Which biaxial strain in the (0001) plane gives Ga2TeSe (P6_3mc) a density of 5.39 g/cm³, within 0.01 g/cm³? Runs with PET-OMat-S+D3(BJ) in UPET settle this. The runs are restricted to -1.6, -0.8, 0, +0.8 and +1.6 %, and no other settings are available.

At 0 % the result is 5.27 g/cm³. The current result is too low. Given that stretching a crystal usually lowers its density, -1.6 % is the sensible next choice, and it yields 5.41 g/cm³. The results at -1.6 % and 0 % bracket the target. At -0.8 %, between them, we obtain 5.34 g/cm³. The search ends without a match. Settings -1.6 % and -0.8 % sit next to each other and bracket 5.39 g/cm³, but both miss the tolerance. Of the two, -1.6 % comes closest with 5.41 g/cm³. Interpolating linearly gives an estimate of about -1.37 % for the target.